**The biaxial strain in the (0001) plane at which La2Ni7 (R-3m) reaches a given volume per atom**

This part of the data set asks at which biaxial strain in the (0001) plane the volume per atom of La2Ni7 (R-3m) reaches 14.148 Å³, within 0.030 Å³. The answer comes from calculations with PBEsol in VASP. Calculations exist at -2, -1, 0, +1 and +2 %. Settings in between were not run.

A first run is made at 0 %. It gives 14.288 Å³. Because stretching a crystal usually gives it more volume, a value that is too high tells us which side to search next. The next setting is -2 %, with a result of 13.967 Å³. Drawing a straight line through the last two results puts the target near -0.9 %. The closest setting that can be used is -1 %, and it gives 14.127 Å³. This meets the target of 14.148 Å³ within the tolerance. The search took three runs in total.